# Searching yttrium-doped crystals for a given change in volume per atom

I wanted one of 9 yttrium-doped crystals with a change in volume per atom of 2.53 %, within 0.20 %. The candidates were calculated one by one with r2SCAN in the unnamed plane-wave code.

Earlier calculations give the following distance to the site's neighbours for the candidates:

```
candidate,crystal structure,defect,mean distance to neighbours (Å)
ZrO2,Pca2_1,"Y-doped, cell of 24 atoms",2.307
La2Ti2O7,Cmc2_1,"Y-doped, cell of 44 atoms",2.689
InSb,zinc blende,"Y-doped, cell of 32 atoms",2.976
MgZn2O3,Pmm2,"Y-doped, cell of 48 atoms",2.136
Hf2Ti5NbSi8,Pmm2,"Y-doped, cell of 32 atoms",3.015
Mg2Zn3O5,R-3m,"Y-doped, cell of 40 atoms",2.212
VO2,P4_2/mnm,"Y-doped, cell of 24 atoms",2.199
CaB3C3,R3m,"Y-doped, cell of 28 atoms",2.732
BaZrO3,I4/mcm,"Y-doped, cell of 40 atoms",2.214
```

Among yttrium-doped crystals, the earlier data show distance to the site's neighbours and change in volume per atom mostly moving in opposite directions: a larger distance to the site's neighbours usually means a smaller change in volume per atom. The choice of candidates follows that.

Starting with Y-doped CaB3C3, the calculated change in volume per atom is 0.46 %.

The value falls short, so the search moves to a smaller distance to the site's neighbours. Y-doped ZrO2, with 2.307 Å, comes out at 2.58 %.

Y-doped ZrO2 meets the target with 2.58 %, against 2.53 %, after two runs.